### Determination of the pressure required for a given mean nearest-neighbour distance of YSc2N3 (Immm)

We determine the pressure for which the mean nearest-neighbour distance of YSc2N3 (Immm) comes to 2.246 Å, within 0.001 Å, by a sequence of calculations with PBE in Quantum ESPRESSO 7.5. At settings other than 0, 2, 4, 6 and 8 GPa, no runs could be done.

Starting at 6 GPa, one obtains 2.253 Å. It is known that pressure usually brings the atoms closer together. With the current value too high, the search therefore moves to 8 GPa, where the result is 2.246 Å. With 2.246 Å at 8 GPa, the target of 2.246 Å is met.